# Search over biaxial strain in the (001) plane for a given mean nearest-neighbour distance of GaP (zinc blende)

Using GPAW 26.7.0 with rSCAN, a series of runs is made to locate the biaxial strain in the (001) plane at which the mean nearest-neighbour distance of GaP (zinc blende) matches 2.363 Å to within 0.001 Å. Only the settings -1, -0.5, 0, +0.5 and +1 % are available for these runs.

Starting at 0 % yields 2.372 Å. It is known that stretching a crystal usually moves its atoms apart. With the present value too high, the search therefore moves to −1 %, which returns 2.363 Å. This is within tolerance of the target, so the search ends here.